The question is which of 10 crystals of space group Cm has a density of 4.8 g/cm³, within 0.1 g/cm³. I answer it by calculating the candidates one after another with PET-OMAD-S in UPET 0.3.1. For every candidate I already have the mean atomic mass, given in this table.

\begin{tabular}{lr}
\hline
candidate & mean atomic mass (u) \\
\hline
Si3Ge3C2 & 40.8 \\
Li2TiCu2S4 & 35.2 \\
Al8Cu4AgIr3 & 72.2 \\
AlIn4Sb5 & 109.5 \\
In4SbAs2P & 95.2 \\
AlGa2Sb2As & 80.8 \\
Al4GaInP6 & 39.9 \\
Zn3Cd3SeS5 & 64.4 \\
Al5In2As6P & 60.4 \\
NaAsSe2 & 64.0 \\
\hline
\end{tabular}

Among crystals of space group Cm, earlier results show that a higher mean atomic mass mostly goes with a higher density. I let this guide which candidate to try.

The first candidate is Al8Cu4AgIr3, with a density of 8.2 g/cm³. The value is above the target. I therefore chose Li2TiCu2S4, with its lower mean atomic mass of 35.2 u, and got 3.3 g/cm³. Drawing a straight line through the two latest results suggests a mean atomic mass of roughly 46.5 u. The closest remaining crystal is Si3Ge3C2, at 40.8 u, which yields 4.3 g/cm³. The value is below the target. I therefore chose Al5In2As6P, with its higher mean atomic mass of 60.4 u, and got 4.2 g/cm³. The result for Al5In2As6P moved away from the target, against the rule of thumb, so the mean atomic mass is not all that counts. I continue the search. Since the result is too low, I moved to Zn3Cd3SeS5, whose mean atomic mass is higher at 64.4 u. The result is 4.8 g/cm³. With this result, I have found the crystal I was looking for, after five runs.